At which thickness of a film with (110) faces does the mean nearest-neighbour distance of LiAl2Rh (Heusler) reach 2.532 Å, within 0.001 Å? Calculations with PET-MAD-S 1.6 in UPET 0.3.1 answer this. We are restricted to runs at 6.4, 8.5, 10.6 and 12.7 Å.

A first run is made at 6.4 Å, and it gives 2.530 Å.

Next comes 10.6 Å, which gives 2.536 Å. It is chosen because the first run, made at the extreme setting, gave a value that was too low, so only settings on the opposite side are left to try.

Since the target falls between the values found at 6.4 Å and 10.6 Å, we try 8.5 Å, which lies between them, and obtain 2.532 Å.

That result is close enough to 2.532 Å, and the search stops after three runs.